There are 11 crystals that contain aluminium to choose from. The target is a band gap of 2.3 eV, with a tolerance of 0.1 eV. The candidates are calculated one after another with HSE06 in VASP. The structures used here come from an earlier relaxation with PBEsol. The table below shows the known mean atomic mass of each candidate.

```
candidate	structure	mean atomic mass (u)
YSc3Al2N6	C2/m	30.15
AlSb3As3P	Pm	81.00
AlIn2Sb2P	P3m1	88.52
LaAlP2	P3m1	56.96
ScAlN2	P4/mmm	24.99
AlIn2BN4	Pm	40.43
Al2GaN3	P-3m1	27.62
AlGa4P5	R3m	46.07
AlGaIn2Sb4	Pmm2	101.67
AlGa3In2As6	P31m	76.28
Al2CdS4	spinel	42.09
```

The choice of candidate follows earlier results. For crystals that contain aluminium, the band gap mostly falls as the mean atomic mass rises.

First, AlGaIn2Sb4 is calculated. The result is 0.9 eV. Since the value is too low, the search moves to a lower mean atomic mass. The next candidate is AlGa3In2As6, with 76.28 u. It gives 0.9 eV. The value lies below the target. A crystal with a lower mean atomic mass is therefore next. This is AlGa4P5, at 46.07 u. The result is 2.3 eV. This crystal meets the target. No further candidates need to be checked.